### Tuning the band gap of NaAlH4 (I4_1/a) through the biaxial strain in the (001) plane

To find the biaxial strain in the (001) plane at which NaAlH4 (I4_1/a) attains a band gap of 4.449 eV, within 0.007 eV, we performed a series of WC calculations with FLEUR. The structures entering the calculations were taken from an earlier relaxation with PBE. Since runs are possible only at -4.5, -3, -1.5 and 0 %, the answer is restricted to these values.

We began at 0 %, where the calculation yields 4.470 eV.

With the first run at the edge of the range giving too high a value, the search could continue in one direction only, and the run at −1.5 % then gave 4.434 eV. Between the neighbouring settings −1.5 % and 0 % the result passes the target of 4.449 eV, yet neither setting gives a value within the tolerance, so the search concluded without a match. The nearer result belongs to −1.5 % (4.434 eV), and interpolating linearly suggests the target would be met at about −0.9 %.